A target maximum zone-centre phonon frequency without LO shift among crystals that contain zirconium

Which of 12 crystals that contain zirconium has a maximum zone-centre phonon frequency without LO shift of 290 cm⁻¹, within 20 cm⁻¹? We calculate the maximum zone-centre phonon frequency without LO shift for one candidate at a time, with SevenNet-0 in SevenNet 0.13.0.

Earlier calculations give the volume per atom of each candidate. The table lists them.

```
candidate,volume per atom (Å³)
Ba2Zr3PbO9 (P4/mmm),15.24
ZrHfRe2W2 (Imm2),18.09
MgZr4ZnO10 (Amm2),14.00
MgZrAl2O6 (Imm2),9.77
ZrTiSi2 (Pmc2_1),16.48
ZrGeO4 (Pmma),12.95
ZrAlC2 (R-3m),11.53
Lu3ZrS4 (Pm-3m),19.01
ZrRu2Pb3O9 (Cmmm),13.57
ZrTiGeO6 (P3m1),10.09
ZrTiPb2O6 (Amm2),14.37
Sr2ZrTiS6 (P-3m1),24.32
```

Earlier data on crystals that contain zirconium show a trend. Those with a larger volume per atom mostly have a lower maximum zone-centre phonon frequency without LO shift. We let this trend guide the search.

1. Candidate one is ZrAlC2. The calculation gives 756 cm⁻¹.
2. Above the target. Next comes Lu3ZrS4, with a larger volume per atom of 19.01 Å³. It gives 282 cm⁻¹.

This crystal fits the target of 290 cm⁻¹. We end the search here.